For GaInAs2 (P3m1), we seek the share of In replaced by Al giving a density of 5.41 g/cm³, with a tolerance of 0.05 g/cm³, from PET-MAD-S 1.6 calculations carried out in UPET 0.3.1. Calculations are available only at 0, 25, 50, 75 and 100 %.

A first run at 75 % returns 4.73 g/cm³. This is below the target, and a single run does not show which way to move, so a second run is made at 100 %. It gives 4.47 g/cm³. The linear estimate from the last two runs places the target near 10 %. We run at 0 %, the closest available setting, and obtain 5.41 g/cm³. With this, the search for 5.41 g/cm³ is complete after three runs.